For HgTe (zinc blende), we need the share of Te replaced by Se at which its lattice parameter a comes to 6.5090 Å within 0.0200 Å. We find it with PBEsol runs in GPAW. Any run has to use one of 0, 25, 50, 75 and 100 %.

First, at 75 %: 6.2389 Å.

Since the result falls short and a single run cannot show the direction, we probe 50 %. The result is 6.3304 Å.

A straight line through the last two runs reaches the target at about 1 %. The nearest available setting is 0 %, which gives 6.5099 Å.

Since this falls within the tolerance, no further run is needed.